## Adjusting shear strain between [010] and [001] to reach a target mean nearest-neighbour distance in TiGe2 (Fddd)

The question is at which shear strain between [010] and [001] the mean nearest-neighbour distance of TiGe2 (Fddd) reaches 2.611 Å, within 0.001 Å. We answer it with PBEsol calculations in GPAW. For this question, the choice is limited to 0, +1.8, +3.6 and +5.4 %, since those are the only settings at which runs are possible.

We start at +5.4 %. This gives 2.600 Å. We began at the edge of the range of settings, and the value fell short. The search can only continue on the remaining side, and the next candidate is +1.8 %, giving 2.607 Å. A linear estimate from the last two runs puts the target near -0.3 %. We run at 0 %, the closest available setting, and get 2.611 Å. That meets the target within the tolerance, which ends the search after three runs.